Calculations with PBEsol in Quantum ESPRESSO are used to locate the strain along [001] under uniaxial stress at which the phonon-limited hole mobility at 300 K of PbTiO3 (P4mm) equals 74.47 cm²/(V s) to within 0.90 cm²/(V s). Mobilities combine HSE06 bands (VASP) with GGA electron–phonon couplings (Quantum ESPRESSO). Runs are available only at -4.5, -3, -1.5 and 0 %.

The first run, at −1.5 %, gives 79.35 cm²/(V s). Above target. A second point at 0 % is needed to see the direction and gives 74.30 cm²/(V s). This meets the target of 74.47 cm²/(V s) within the allowed deviation. No further runs are needed.